Among 12 crystals of space group R-3c, the aim was a density of 4.89 g/cm³ to within 0.30 g/cm³. Each candidate was calculated in turn with PBE in VASP 6.6.1. Each candidate's mean atomic mass, known beforehand, is listed here.

| candidate | mean atomic mass (u) |
|---|---|
| GaInO3 | 46.5 |
| RhH3 | 26.5 |
| Rb3CuO2 | 58.7 |
| Fe2S3 | 41.6 |
| IrH3 | 48.8 |
| AlCl3 | 33.3 |
| GaBiO3 | 65.3 |
| AlH3 | 7.5 |
| Li3AuO2 | 41.6 |
| NiCO3 | 23.7 |
| CoH3 | 15.5 |
| YAlO3 | 32.8 |

We relied on a trend seen earlier for crystals of space group R-3c, where those with a higher mean atomic mass mostly also had a higher density.

The density of Li3AuO2, the first candidate, was 5.77 g/cm³. This was too high, so the next candidate had a lower mean atomic mass: YAlO3, at 32.8 u. It gave 5.25 g/cm³. Following a straight line through the last two points to a mean atomic mass of about 26.7 u, we chose RhH3 (26.5 u). The result was 6.44 g/cm³. Contrary to the rule of thumb, RhH3 took the result further from the target. The mean atomic mass alone did not decide the outcome, and we continued. To bring the value down, we picked CoH3, with a lower mean atomic mass of 15.5 u, and obtained 4.67 g/cm³. This was the crystal being looked for, and the search ended there.